Calculations with r2SCAN in GPAW 26.7.0 were used to locate the biaxial strain in the (0001) plane at which the in-plane stress of AgPtRu2 (P3m1) came to −11.9 GPa, within 2.0 GPa. Only the settings -3, -1.5, +1.5 and +3 % were available for the calculations.

The first run, at +3 %, gave 11.9 GPa. The value obtained so far was too high. Since more stretching needs more tensile stress, the search moved to −1.5 %, which gave −8.1 GPa. A linear estimate from the last two runs placed the target near −2.4 %. The run at −3 %, the closest available setting, yielded −17.6 GPa. Between −3 % and −1.5 %, two adjacent settings, the result crossed the target of −11.9 GPa without either value falling within the tolerance. The nearest result, −8.1 GPa, was obtained with −1.5 %. By linear interpolation, the target corresponded to about −2.1 %.

For reference, the complete set of runs is tabulated below in the order of execution.

| strain (%) | in-plane stress (GPa) |
|---|---|
| 3 | 11.9 |
| −1.5 | −8.1 |
| −3 | −17.6 |